Calculations with SevenNet-0 in SevenNet 0.13.0, performed for one candidate at a time, were used to find which of 10 crystals of two elements has a transverse speed of sound of 2.0 km/s, within 0.1 km/s. The table below lists the known mean atomic mass of each candidate.

| candidate | mean atomic mass (u) |
|---|---|
| ZrCo2 (cubic Laves) | 69.70 |
| CoCu (C2) | 61.24 |
| Co5Pd (R32) | 66.85 |
| WMo (CsCl type) | 139.90 |
| Si7Sn (P-4m2) | 39.41 |
| TiAu8 (I4/mmm) | 180.40 |
| CdSe (zinc blende) | 95.69 |
| HfN (WC type) | 96.25 |
| CoRh (WC type) | 80.92 |
| YbPd5 (P6/mmm) | 117.53 |

For crystals of two elements, earlier results indicate that the transverse speed of sound is mostly lower where the mean atomic mass is higher. This served as a guide in the search.

For CoRh, the first candidate, the calculated transverse speed of sound is 2.3 km/s.

Being too high, the value calls for a higher mean atomic mass. For HfN, with 96.25 u, the result is 2.8 km/s.

This step, to HfN, went against the rule of thumb, indicating that the mean atomic mass alone does not decide. The search was continued. Next, YbPd5 was chosen for its higher mean atomic mass of 117.53 u, since the previous value was too high. It yields 2.0 km/s.

Since its value matches the target of 2.0 km/s within the tolerance, this crystal is the one that was looked for.